# Finding the biaxial strain in the (001) plane that gives HfGeO4 (I4_1/a) the band gap we want

We want to find the biaxial strain in the (001) plane at which HfGeO4 (I4_1/a) has a band gap of 4.05 eV, give or take 0.02 eV. To get there, we run PBEsol in the unnamed plane-wave code. Keep in mind that the choices are -1.2, 0, +1.2 and +2.4 %. We can't do a run at any other setting.

We start at 0 % and get 4.21 eV.

We're over the target. To see which way things go, we try +1.2 %, and that gives 4.06 eV. We can stop here. At +1.2 % the value is 4.06 eV, which meets the target of 4.05 eV, after two runs.